The task: find the biaxial strain in the (001) plane at which Si3N4 (I-43d) has a minimum direct gap of 3.98 eV, to within 0.01 eV. Each run is a PBE calculation in VASP. Keep in mind that runs can be done at 0, +1, +2 and +3 % and nowhere in between.

At +1 %, the first result is 4.15 eV. The value is too high. With only one run we cannot yet tell which direction lowers it, so a second run follows at 0 %: 4.21 eV. Draw a straight line through the last two results: it hits the target near +3.8 %. The nearest setting we can use is +3 %, and it gives 3.98 eV. That is close enough to the target of 3.98 eV, and we are done after three runs.